# Band gap across crystals of space group R3m: finding a crystal with a set value

Problem: which of 11 crystals of space group R3m has a band gap of 0.4 eV, within 0.1 eV? The band gap is calculated for one candidate at a time with PBEsol in CP2K. Before these calculations, all structures were relaxed with a different method, r2SCAN. The candidates, with their known mean atomic mass, are:

| candidate | mean atomic mass (u) |
|---|---|
| InPbAsSe | 118.98 |
| NaAsBrN | 47.96 |
| ZrHf2CN | 94.84 |
| TaNb3VN5 | 58.06 |
| ScAlO3 | 23.99 |
| Al5B2As7 | 48.64 |
| MgInAsSe | 73.25 |
| HfSiC2 | 57.65 |
| CoNiSi3Ge | 45.75 |
| Al4GaSb2As3 | 64.59 |
| Ca2ZrHfO6 | 44.59 |

Earlier results for crystals of space group R3m show that those with a higher mean atomic mass mostly have a smaller band gap. This guides the choice of the next candidate. The first candidate is InPbAsSe, whose band gap comes out as 0.2 eV. Too low, then. Next is ZrHf2CN, whose mean atomic mass of 94.84 u is lower, and it yields 0.0 eV. For ZrHf2CN, the outcome runs against the tendency, so mean atomic mass does not account for everything. The search goes on. To bring the value up, the next candidate has a lower mean atomic mass: MgInAsSe (73.25 u). It returns 0.4 eV. Since this crystal meets the target, the search is complete after three runs.